Crystals of space group R-3m: locating a target maximum zone-centre phonon frequency without LO shift

Exercise: which of 16 crystals of space group R-3m has a maximum zone-centre phonon frequency without LO shift of 176 cm⁻¹, within 6 cm⁻¹? The maximum zone-centre phonon frequency without LO shift is calculated one candidate at a time with EAM in LAMMPS. For each candidate, the mean nearest-neighbour distance from earlier calculations is:

```
candidate  mean nearest-neighbour distance (Å)
FeCo2Pd4                                 2.636
FeCo2Ni4                                 2.495
Cu4Pt                                    2.552
Zr2Ta3                                   2.898
Co3Pd2                                   2.583
Al7Ag                                    2.861
Ag3Au2                                   2.864
FeCo2Pt4                                 2.609
AgMo                                     2.870
Ag2Au5                                   2.868
Ag6Au7                                   2.744
AlCu                                     2.603
CoAg3                                    2.726
Ni6Pt                                    2.487
CoCu2Ag                                  2.561
NiCu2Pt                                  2.528
```

The choice is guided by a trend seen in earlier results for crystals of space group R-3m: a larger mean nearest-neighbour distance mostly comes with a lower maximum zone-centre phonon frequency without LO shift.

Start with Ag2Au5. The result is 149 cm⁻¹.

The result falls short of the target. We therefore choose Ag6Au7, whose mean nearest-neighbour distance is smaller (2.744 Å), and obtain 180 cm⁻¹.

This crystal is the one sought, and the search ends.